At which pressure does the volume per atom of RbBr (rock salt) come to 37.46 Å³, within 0.30 Å³? We answer this with calculations using r2SCAN in VASP 6.6.1. The settings available for the runs were 0, 1, 2, 3 and 4 GPa, and no others.

The search begins at 0 GPa, with a result of 41.54 Å³. The value so far is too high. Since pressure lowers the volume per atom, the next setting should lie on the side that corrects this, so we try 2 GPa, which gives 37.29 Å³. That meets the target: at 2 GPa the value is 37.29 Å³, after two runs in total.